The question is which pressure gives Nb (bcc) a mean nearest-neighbour distance of 2.86 Å, with a tolerance of 0.01 Å. Runs with EAM in LAMMPS 22 Jul 2025 settle it. The calculations cover only the settings 0, 4, 8 and 16 GPa.

We begin at 16 GPa and obtain 2.79 Å.

So far the value is too low. Given that pressure usually brings the atoms closer together, the search turns to 8 GPa, where the calculation yields 2.82 Å.

The last two runs, joined by a straight line, point to roughly -2.7 GPa. We choose 0 GPa, the nearest available setting, and find 2.86 Å.

Here the result reaches the target of 2.86 Å within the tolerance, and the search ends.